Co2P (Pnma): finding the share of P replaced by As that gives the wanted density

We look for the share of P replaced by As at which the density of Co2P (Pnma) reaches 8.78 g/cm³, within 0.07 g/cm³, and answer this with PET-OMat-S calculations in UPET. At present the workflow accepts just the settings 0, 25, 75 and 100 %.

We start at 75 % and get 8.56 g/cm³. We are below the target, but one result cannot show the direction. A second run at 0 % gives 7.70 g/cm³. By a linear estimate, the target lies at about 94 %. The run at 100 %, the nearest available setting, gives 8.91 g/cm³. No setting meets the tolerance. The neighbouring settings 75 % and 100 % bracket 8.78 g/cm³, and 100 % comes closest with 8.91 g/cm³. Interpolating linearly between them puts the target at about 91 %.